## Search over biaxial strain in the (001) plane for the density of Mg2TeSe (I-42d)

Target: a density of 3.564 g/cm³ for Mg2TeSe (I-42d), to within 0.005 g/cm³. Variable: biaxial strain in the (001) plane. Calculations: PBEsol, the unnamed code. Calculations are available only at -2.4, -1.2, 0, +1.2 and +2.4 %.

The first run, at 0 %, gives 3.587 g/cm³. It is known that stretching a crystal usually lowers its density. As the value so far is too high, the search continued with +2.4 %. The result was 3.548 g/cm³. A straight line through the last two results puts the target near +1.4 %. At +1.2 %, the nearest setting available, the value is 3.564 g/cm³. This is within the tolerance of the target, and the search ends.